Calculations with r2SCAN in VASP are made one candidate at a time, to find which of 13 crystals that contain bismuth has a mean nearest-neighbour distance of 2.75 Å, within 0.02 Å. The table below lists the mean atomic mass of each candidate, known beforehand.

```json
[
  {"candidate": "V2Fe2BiSb", "structure": "P-4m2", "mean atomic mass (u)": 91},
  {"candidate": "FeRu2Bi", "structure": "Heusler", "mean atomic mass (u)": 117},
  {"candidate": "Al4In2BiAs4P", "structure": "P3m1", "mean atomic mass (u)": 73},
  {"candidate": "V2AlBiO8", "structure": "P-1", "mean atomic mass (u)": 39},
  {"candidate": "AgBiO2", "structure": "R-3m", "mean atomic mass (u)": 87},
  {"candidate": "Al4BiSb3", "structure": "Pmm2", "mean atomic mass (u)": 85},
  {"candidate": "TiCoBi", "structure": "half-Heusler", "mean atomic mass (u)": 105},
  {"candidate": "K2TaBiO6", "structure": "Amm2", "mean atomic mass (u)": 56},
  {"candidate": "InB2Bi2As", "structure": "Cm", "mean atomic mass (u)": 105},
  {"candidate": "NaSn2BiO6", "structure": "P4/mmm", "mean atomic mass (u)": 57},
  {"candidate": "LaBiO3", "structure": "P-3m1", "mean atomic mass (u)": 79},
  {"candidate": "AlGaBiAs", "structure": "I2_12_12_1", "mean atomic mass (u)": 95},
  {"candidate": "Cd2Ge2Bi2AsP", "structure": "P1", "mean atomic mass (u)": 112}
]
```

Among crystals that contain bismuth, a higher mean atomic mass has mostly gone together with a larger mean nearest-neighbour distance in earlier results, and that pattern guides the search. First up is V2Fe2BiSb, with a result of 2.51 Å. Below the target, then. Next in line is Cd2Ge2Bi2AsP, chosen for its higher mean atomic mass of 112 u, and it gives 2.52 Å. To bring the value up, a crystal with a higher mean atomic mass is chosen: FeRu2Bi, at 117 u. It gives 2.74 Å. This is the crystal the search was looking for, found after three runs.